# Screening crystals of space group Pnma by shortest interatomic distance

Among 10 crystals of space group Pnma, one with a shortest interatomic distance of 2.23 Å within 0.05 Å is the goal. We compute the shortest interatomic distance candidate by candidate with PBEsol in the unnamed code.

Each candidate's mean atomic mass is known in advance, as the following table shows.

```
candidate  mean atomic mass (u)
Ca2Si                      36.1
Cs2Se                     114.9
PbF2                       81.7
Al3Ni                      34.9
YCu                        76.2
MnB                        32.9
SbSI                       93.6
NiSi                       43.4
SiC                        20.0
IrGe                      132.4
```

The search draws on a trend among crystals of space group Pnma: in earlier results, those with a higher mean atomic mass mostly show a larger shortest interatomic distance. The first candidate is MnB, and its shortest interatomic distance is 1.80 Å. The value lies below the target, and YCu, with a higher mean atomic mass of 76.2 u, comes next. The calculation yields 2.61 Å. A straight line through the last two results puts the target at a mean atomic mass of about 55.9 u. Of the candidates left, NiSi comes nearest with 43.4 u, and it gives 2.26 Å. With this result, the search has found the crystal it looks for.